The search covers 15 crystals that contain tin and seeks a minimum direct gap of 0.594 eV, within 0.100 eV. The minimum direct gap of each candidate is calculated separately with TASK in GPAW 26.7.0. The crystal structures used in these calculations had previously been relaxed with rev-vdW-DF2.

The mean atomic mass of each candidate is already known and is listed below.

| candidate | structure | mean atomic mass (u) |
|---|---|---|
| BaSnO2 | P4mm | 72.0 |
| Sn2SbS2I3 | Cmc2_1 | 100.5 |
| Sn2SeS | P2_1/m | 87.1 |
| GeSnO2 | Cmc2_1 | 55.8 |
| GeSnTeSe | Pmn2_1 | 99.5 |
| Sn2SbS2Br3 | Cmc2_1 | 82.9 |
| Ge5Sn3TeSe7 | Pm | 87.5 |
| Sn3Pb5TeSe7 | Pm | 129.5 |
| GeSnO2 | Cm | 55.8 |
| SrSnO2 | P4mm | 59.6 |
| Sn4TeSeS2 | Pmm2 | 93.2 |
| PbSnS2 | R-3m | 97.5 |
| SnPbO2 | P4mm | 89.5 |
| SnPSe3 | C2/m | 77.3 |
| GeSnTeSe | Pm | 99.5 |

For crystals that contain tin, earlier results indicate that the mean atomic mass and the minimum direct gap mostly move in opposite directions: a higher mean atomic mass tends to accompany a smaller value of minimum direct gap. The choice of candidates follows this.

First, BaSnO2 is calculated, giving a minimum direct gap of 1.740 eV. To bring the value down, the next candidate is GeSnTeSe (Pmn2_1), with a higher mean atomic mass of 99.5 u. Its result is 1.067 eV. This result is too high, so the next candidate has a higher mean atomic mass: Sn2SbS2I3, with 100.5 u. It gives 1.386 eV. The calculation for Sn2SbS2I3 did not bring the result closer to the target, which shows that factors other than the mean atomic mass play a part. The search goes on. Because the result is too high, Sn3Pb5TeSe7 is calculated next. Its mean atomic mass of 129.5 u is higher, and it yields 0.665 eV. This is the crystal that was looked for, and the search ends.